### Searching crystals of three elements for a target longitudinal speed of sound

The aim is to find, among 12 crystals of three elements, a crystal whose longitudinal speed of sound is 6.307 km/s within 0.100 km/s. We use MACE-MPA-0 in MACE 0.3.16 and calculate one candidate at a time. Each candidate's mean atomic mass is available in advance, as listed below.

\begin{tabular}{lrr}
\hline
candidate & structure & mean atomic mass (u) \\
\hline
PdPtS2 & P2/m & 91.41 \\
TiTaAl2 & P4/mmm & 70.70 \\
YSbO4 & I4\_1/amd & 45.78 \\
Zn3CdO4 & Pm-3m & 46.57 \\
CoCu3Sb2 & P4mm & 82.18 \\
V12GaSi3 & Fm-3 & 47.83 \\
Zr3Si3N8 & Pm & 33.57 \\
In4Sb3As & P-43m & 112.44 \\
TiMo3N4 & P-3m1 & 48.97 \\
NdGaGe & P-6m2 & 95.53 \\
Ni2SiGe & Pmm2 & 54.53 \\
HfNb3C4 & Pmmn & 63.16 \\
\hline
\end{tabular}

Among crystals of three elements, a higher mean atomic mass has in earlier results mostly gone with a lower longitudinal speed of sound, and we use this to pick the next candidate.

The first candidate is Zn3CdO4, and its longitudinal speed of sound comes out as 5.700 km/s. That falls short. A crystal with a lower mean atomic mass is next, namely Zr3Si3N8 at 33.57 u, giving 6.400 km/s. So this is the crystal that matches the target of 6.307 km/s, and the search ends.